## Matching the volume per atom of RhSbSe (P2_13) to a target through the share of Rh replaced by Ir

At which share of Rh replaced by Ir does the volume per atom of RhSbSe (P2_13) reach 19.741 Å³, within 0.006 Å³? Calculations with HSE06 in VASP 6.6.1 answer this. We can run at 0, 25, 50, 75 and 100 % and at no other setting.

The first run, at 0 %, gives 19.613 Å³. Since the first run was already at an end of the range and came out too low, all remaining settings lie on one side. 25 % is next and gives 19.653 Å³. A straight line through the last two runs reaches the target near 80 %. The nearest available setting, 75 %, gives 19.724 Å³. The step helped but fell short. A run further on, at 100 %, gives 19.755 Å³. Between the neighbouring settings 75 % and 100 % the result passes 19.741 Å³, but neither lies within tolerance. The best available is 100 %, giving 19.755 Å³. A linear estimate places the target at about 89 %.